The question is at which share of As replaced by P the lattice parameter c of GaAlAs2 (P-4m2) reaches 5.4999 Å, within 0.0100 Å. Calculations with PBE in the unnamed code answer it. Values can be obtained at 0, 25, 50, 75 and 100 %, but not in between.

A first run is made at 50 %. The result is 5.6115 Å. The value is too high. The direction is not yet known. A second run at 0 % gives 5.7327 Å.

A straight line through the last two runs reaches the target at about 96 %. The nearest setting available is 100 %. It gives 5.5037 Å. This lies close enough to the target of 5.4999 Å. The search stops after three runs.